We seek, among 10 films that contain arsenic, a crystal whose ionisation energy equals 5.86 eV to within 0.03 eV. Each candidate is computed in turn with HSE06+D3(BJ) in VASP. Prior to these calculations, the geometries were relaxed using PBE. For each candidate, the band gap from earlier calculations is shown below.

```
candidate           crystal structure                    film  band gap (eV)
GaInAs2(11-20)                   P3m1                   8.4 Å          1.748
AlAs(110)                 zinc blende                   8.1 Å          1.872
Al2Ga2InAs5(11-20)                R3m                   8.2 Å          1.767
GaIn2AsP2(010)                   Imm2                   8.3 Å          1.671
In3As2P(11-20)                   P3m1                   8.6 Å          1.562
InAs(110)                 zinc blende                   6.6 Å          1.128
Al5As3P2(110)                       –  10 Å, P at the surface          1.458
Ga3SbAs2(010)                    Imm2                  12.5 Å          1.235
Al3Ga2As3P2(100)                 Imm2                   8.0 Å          1.905
GaIn2Sb2As(100)                  Imm2                   8.9 Å          1.361
```

Within films that contain arsenic, previous results link a larger band gap mostly to a higher ionisation energy. The next candidate is chosen with this in mind. Starting with InAs(110) yields 5.30 eV. A larger band gap is needed, and GaIn2AsP2(010) (1.671 eV) is calculated next, returning 5.43 eV. Since the value is too low, AlAs(110) is tried next, having a larger band gap of 1.872 eV. It yields 5.85 eV. This identifies the crystal sought, which concludes the search.